### On the share of S replaced by Te required for a given formation energy in Pb2SeS (Cm)

The aim is to find the share of S replaced by Te at which Pb2SeS (Cm) has a formation energy of -0.531 eV/atom, to within 0.004 eV/atom. Calculations were carried out with r2SCAN in GPAW 26.7.0. Calculations are available only at 0, 33.3, 66.7 and 100 %.

The search begins at 0 %, where the result is -0.622 eV/atom.

With the first run at the outermost setting and its value too low, only settings on the opposite side are left to consider. The next run, at 66.7 %, gives -0.553 eV/atom.

A linear estimate from the last two results places the target near 88 %, so the next run is made at 100 %, yielding -0.532 eV/atom.

This result is close enough to the target, within the stated tolerance, and the search ends at this point.